At which biaxial strain in the (001) plane does the volume per atom of WO3 (ReO3 type) reach 13.567 Å³, within 0.030 Å³? Calculations with PBEsol in CP2K 2026.2 answer this. The accessible settings are limited to 0, +0.8, +1.6 and +2.4 %.

The first run, at +2.4 %, gives 14.196 Å³. The value so far is too high. Since stretching a crystal usually gives it more volume, the next setting is +1.6 %, which gives 13.988 Å³. A linear estimate from the last two runs puts the target near -0.02 %. The closest setting available is 0 %, which gives 13.578 Å³. This meets the target within the tolerance, and no further runs are needed.